To find the biaxial strain in the (0001) plane that brings the volume per atom of Al2GaN3 (P3m1) to 11.502 Å³ (within 0.030 Å³), I ran a series of PBE+D3(BJ) calculations in GPAW. Runs are only possible at 0, +1, +2 and +3 %, so I'll stick to those.

My first run was at 0 %, which gives 10.991 Å³. At this point the value is too low. Since stretching a crystal usually gives it more volume, I moved to +1 %, which gave 11.165 Å³. A linear estimate from the last two runs gives roughly +2.9 %, so the next run was at +3 %, the closest I can do, with 11.517 Å³. That falls inside the tolerance, and the search took three runs in total.